Determination of the biaxial strain in the (0001) plane yielding a specified mean nearest-neighbour distance for NaS (P6_3/mmc)

The question is at which biaxial strain in the (0001) plane the mean nearest-neighbour distance of NaS (P6_3/mmc) comes to 2.5275 Å, within 0.0020 Å. It was answered by calculations with PBE+D3(BJ) using GPAW. Results can be obtained at 0, +1, +2 and +3 %, and at no other settings.

Initially, a value of 2.5067 Å was obtained at 0 %.

The result up to this point was too low. This, together with the fact that stretching a crystal usually moves its atoms apart, led to +1 % being calculated next, and 2.5166 Å was obtained.

A straight line through the last two runs reaches the target at about +2.1 %. The nearest available setting, +2 %, gave 2.5266 Å.

This lies within the tolerance, and the search was ended after three runs.